Calculations with PBE in VASP 6.6.1 are used to find out which biaxial strain in the (0001) plane brings the density of Ti2FeNiO6 (R3) to 4.97 g/cm³, to within 0.01 g/cm³. No settings other than -2, -1, 0, +1 and +2 % can be used in the calculations.

At 0 %, the first calculation gives 4.89 g/cm³.

At this stage the value is too low. Since stretching a crystal usually lowers its density, the search moved to −2 %, and the calculation there gave 4.97 g/cm³.

Since this lies within the tolerance, no further runs are needed.